**Locating the share of Sn replaced by Hf at which Sn4TeSe2S5 (Cm) reaches the wanted formation energy**

We look for the share of Sn replaced by Hf that gives Sn4TeSe2S5 (Cm) a formation energy of -0.6970 eV/atom, to within 0.0500 eV/atom, using PBE in the unnamed code. The setup allows runs at 0, 25, 50, 75 and 100 % and at no other settings.

At 25 % the calculation returns -0.5522 eV/atom. That is too high, and one run does not show which way to go. A second run at 50 % gives -0.8178 eV/atom. Between the neighbouring settings 25 % and 50 %, the result passes -0.6970 eV/atom, but neither run lands within the tolerance. The closest setting is 50 % with -0.8178 eV/atom. A linear estimate places the target at roughly 39 %.